### Target volume per atom of TaC (rock salt): search over strain along [110] under uniaxial stress

At which strain along [110] under uniaxial stress does the volume per atom of TaC (rock salt) reach 11.055 Å³, within 0.007 Å³? This is determined by calculations with r2SCAN in the unnamed plane-wave code. No settings other than -0.8, 0, +0.8 and +1.6 % were considered in the calculations.

At 0 %, the first run yields 11.104 Å³.

The next run used −0.8 %, which gave 11.055 Å³. This setting was chosen on the side indicated by physics, since stretching a crystal usually gives it more volume and the preceding value was too high. The deviation from the target is within the tolerance. The search was therefore closed.